For MgZnO2 (R3m), we want to find the thickness of a film with (11-20) faces at which the minimum direct gap comes to 4.696 eV, within 0.010 eV. We answer this with calculations using PBE0@PBE in GPAW. The crystal structures used here were relaxed beforehand with a different method, PBEsol. Before we look for an answer, keep in mind that calculations can only be run at a fixed set of settings, namely 4.9, 6.5, 8.1 and 9.7 Å.

The first run, at 6.5 Å, gives 4.650 eV. So far the value is too low. To learn which way to move, we need a second point, and we take it at 8.1 Å. The result is 4.548 eV.

That step moved us away from the target. So we turn around and try 4.9 Å, on the other side, which gives 4.694 eV. That result lies within the tolerance, and we can stop here. The search took three runs.